The target was a density of 6.71 g/cm³, within 0.01 g/cm³, for GaInBiAs (P3m1), to be reached by choosing the biaxial strain in the (11-20) plane. The calculations were done with LDA in VASP 6.6.1. No runs were possible at settings other than -1, 0, +1 and +2 %.

The first calculation was done at +2 % and gave 6.54 g/cm³. At this point the result was too low. It is known that stretching a crystal usually lowers its density, so the search moved to +1 %. This gave 6.62 g/cm³. A straight line through the last two runs reached the target at about -0.1 %. The nearest available setting was 0 %, which gave 6.71 g/cm³. This met the target within the tolerance. In all, three runs were made.